Finding a suitable ionisation energy among films that contain sulfur

Here the question is which of 11 films that contain sulfur reaches an ionisation energy of 5.717 eV, within 0.070 eV. The candidates are calculated with rev-vdW-DF2 in CP2K 2026.2, one at a time. Before these calculations, the structures had been relaxed with another method, PBE.

The following table shows the band gap of the candidates, as found in earlier calculations.

```
candidate        crystal structure                    film  band gap (eV)
Zn3Cd2S5(11-20)                R3m                   4.0 Å          2.385
ZnHgS2(11-20)                 P3m1                   4.0 Å          2.111
ZrHfSO3(010)                     –  10 Å, S at the surface          2.350
TaAgS3(110)                   Cmcm                   9.9 Å          0.237
Ge3TeSeS(010)                   Cm                  10.0 Å          0.737
Na3AsS4(001)               P-42_1c                  14.4 Å          1.620
TlBiSeS(100)                  C2/m                   7.5 Å          0.898
Cd3TeS2(11-20)               P-3m1                   4.0 Å          1.982
AgGaS2(110)                  I-42d                   8.2 Å          1.525
ScInS3(10-10)             P6_3/mmc                   3.6 Å          0.624
ReMoTe2S2(110)                Imm2                  10.2 Å          0.196
```

Since earlier results for films that contain sulfur show that a larger band gap mostly goes with a higher ionisation energy, we can use the band gap to guide the choice.

For the first candidate, ScInS3(10-10), the ionisation energy is 6.390 eV.

This is too high, so a crystal with a smaller band gap comes next: ReMoTe2S2(110), with 0.196 eV. It gives 4.729 eV.

Joining the last two results with a straight line points to a band gap near 0.451 eV. The closest remaining candidate is TaAgS3(110), at 0.237 eV, which yields 5.693 eV.

This matches the target within the tolerance, so this crystal is the one we were looking for.